**Tuning the Fermi velocity of Ag (hcp) through the biaxial strain in the (10-10) plane**

At which biaxial strain in the (10-10) plane does the Fermi velocity of Ag (hcp) come to 13.58 ×10⁵ m/s, within 0.02 ×10⁵ m/s? This question is answered here with optB88-vdW calculations in SIESTA 5.4.2. Only the settings -1.2, 0, +1.2 and +2.4 % were available for the runs.

Starting at +1.2 %, the calculation returns 13.78 ×10⁵ m/s. This value is higher than the target, and to find out which way to go a second run was made at +2.4 %, which gives 13.97 ×10⁵ m/s.

A linear estimate from the last two runs puts the target near −0.1 %, so I chose the nearest available setting, 0 %, where the result is 13.58 ×10⁵ m/s. As this falls within the allowed deviation from 13.58 ×10⁵ m/s, the search stopped here, having taken three runs in total.